## Adjusting the biaxial strain in the (100) plane to reach a required volume per atom of SnO (Pmn2_1)

At which biaxial strain in the (100) plane does the volume per atom of SnO (Pmn2_1) come to 18.88 Å³, within 0.03 Å³? This was determined from rev-vdW-DF2 calculations in VASP 6.6.1. The available settings are limited to -1.5, -1, -0.5 and 0 %.

At 0 %, a value of 19.04 Å³ is obtained.

The value so far is too high. Since stretching a crystal usually gives it more volume, the next run uses -0.5 %, which gives 18.87 Å³.

That lies within the tolerance, and no further runs were needed.

An interpolation between the calculated points places exactly 18.88 Å³ at roughly -0.471 %.